The goal is a mean nearest-neighbour distance of 2.6512 Å for GaIn3Se4 (single layer), with a tolerance of 0.0070 Å, and the setting we vary is the share of Se replaced by Te. Each run is a SevenNet-l3i5+D3(BJ) calculation in SevenNet. We can only run the calculation at a fixed set of settings, namely 0, 25, 50, 75 and 100 %.

The first run, at 25 %, gives 2.6274 Å. We're below the target, and from one run we can't see which way to go. The next run, at 75 %, gives 2.6993 Å. If we draw a straight line through the last two runs, it reaches the target at about 42 %. The nearest setting we can use is 50 %, and that gives 2.6542 Å. Since this is within the tolerance of the target value, there is no need for another run.

The table below gathers the runs we just walked through, listed in the order they were done.

| share replaced (%) | mean nearest-neighbour distance (Å) |
|---|---|
| 25 | 2.6274 |
| 75 | 2.6993 |
| 50 | 2.6542 |